**Finding the strain along [111] under uniaxial stress that gives Co3Au (Cu3Au type) a set density**

The question is which strain along [111] under uniaxial stress brings the density of Co3Au (Cu3Au type) to 12.055 g/cm³, within 0.010 g/cm³. Each run uses EAM in LAMMPS. Available settings for runs: 0, +1.5, +3 and +4.5 %, and none in between.

The first run, at 0 %, gives 12.301 g/cm³. It is known that stretching a crystal usually lowers its density. With the current value too high, the next setting is +1.5 %, giving 12.224 g/cm³. The last two runs, joined by a straight line, point to about +4.8 %. +4.5 % is the closest available and gives 12.053 g/cm³. This is within tolerance of the target, 12.055 g/cm³, and the search ends after three runs.